Which of 12 crystals that contain bismuth reaches a mean nearest-neighbour distance of 2.860 Å, within 0.040 Å? To answer this, the mean nearest-neighbour distance is computed with PBEsol in VASP 6.6.1 for one candidate at a time.

The table below gives the mean atomic mass of each candidate, which is available before the search begins.

| candidate | structure | mean atomic mass (u) |
|---|---|---|
| InCuAuBi | P3m1 | 146.1 |
| La3TiBi2O9 | Cmmm | 68.4 |
| TiAlBi2O6 | I4mm | 58.9 |
| NaLaMg4Bi4 | P2/m | 109.5 |
| TaNbBi2O8 | Pm | 68.3 |
| ZnSiBiAs | R3m | 94.3 |
| NbPb2BiO6 | P4/mmm | 81.2 |
| Zn3Pt3Bi2 | Pmm2 | 149.9 |
| HgBi2 | Fmmm | 206.2 |
| Ba4BiSb | I4mm | 146.7 |
| La2ScBiO6 | P4/mmm | 62.8 |
| In3Au8Pd4Bi | I4/mmm | 159.7 |

The choice is guided by earlier results for crystals that contain bismuth, where the mean nearest-neighbour distance is mostly larger when the mean atomic mass is higher.

Beginning with La3TiBi2O9, the workflow obtains a mean nearest-neighbour distance of 2.147 Å.

This is too low, so the next candidate should have a higher mean atomic mass. The choice is InCuAuBi, whose mean atomic mass is 146.1 u, and it gives 2.678 Å.

The linear estimate from the last two results is a mean atomic mass of about 172.7 u. Among those left, In3Au8Pd4Bi lies closest (159.7 u) and gives 2.834 Å.

Since the result lies within the tolerance around the target of 2.860 Å, this crystal is the one sought, and the search is complete.